So we have 13 crystals of space group Pmn2_1 to pick from. Target band gap: 1.61 eV, tolerance 0.10 eV. Calculations are PBE+D3(BJ) in Quantum ESPRESSO, one crystal at a time. We didn't relax the structures in this step. They'd been relaxed with PBEsol before.

First, the mean atomic mass. We already have it for all of them:

| candidate | mean atomic mass (u) |
|---|---|
| In2SbCl | 96.71 |
| AlInAsP | 61.92 |
| InBAsP | 57.88 |
| KLaC2O6 | 29.80 |
| Al2AsP | 39.96 |
| KLaSiCO6 | 31.41 |
| MgZnO2 | 30.42 |
| CdPbSe2 | 119.39 |
| GaInAsP | 72.61 |
| GaInP2 | 61.62 |
| RbNaLi2O2 | 25.72 |
| BaSrO4 | 48.16 |
| KLaSi2O6 | 33.02 |

Earlier results for crystals of space group Pmn2_1 show a pattern. Those with a higher mean atomic mass mostly have a smaller band gap. We use that to pick the next candidate. Start with InBAsP. It comes out at 0.21 eV. Too low. So next we want a lower mean atomic mass. That's RbNaLi2O2, at 25.72 u. It gives 1.70 eV. That matches 1.61 eV. This is the one. It took two runs.